Problem: find one of 15 crystals of space group P3m1 that contain carbon with an elastic constant C44 of 108.78 GPa, allowing 7.00 GPa. Calculations use PET-OMat-S in UPET, one candidate at a time.

Earlier calculations give the following values of formation energy for the candidates.

```
candidate   formation energy (eV/atom)
Si7SnC8                         -0.053
TaWC                            -0.361
VGeSnC                           0.650
Zr2Si3C5                        -0.073
TaGeC2                           0.226
Hf3W3CN5                        -0.796
Ti4WCN4                         -1.064
Si3Ge2PbC2                       0.596
TaCr3CN3                        -0.481
Si12Sn3C                         0.192
MgAl2GeC                         0.133
Si2Ge3C                          0.336
TiTaNbC3                        -0.714
Ti2AlW2C3                       -0.434
TaNbVC3                         -0.521
```

Among crystals of space group P3m1 that contain carbon, a higher formation energy mostly goes with a lower elastic constant C44, according to earlier results. The search uses this rule.

The first candidate is Si2Ge3C. Its elastic constant C44 comes out as 49.56 GPa.

The result is below target, so a lower formation energy is called for. Zr2Si3C5 has -0.073 eV/atom and comes out at 11.76 GPa.

The rule of thumb fails for Zr2Si3C5: its result is further from the target. The formation energy does not account for everything, so the search goes on. Since the value is too low, I pick Hf3W3CN5, whose formation energy is lower at -0.796 eV/atom. Result: 172.41 GPa.

A straight line through the last two results puts the target at a formation energy of about -0.510 eV/atom. Of the remaining candidates, TaNbVC3 comes nearest (-0.521 eV/atom). It gives 209.87 GPa.

Contrary to the expected trend, TaNbVC3 lies further from the target. The formation energy alone does not decide the outcome, and we proceed. Since the value is too high, we choose TaWC, whose formation energy is higher, at -0.361 eV/atom. Its result is 113.34 GPa.

This crystal is the one sought, and the search ends.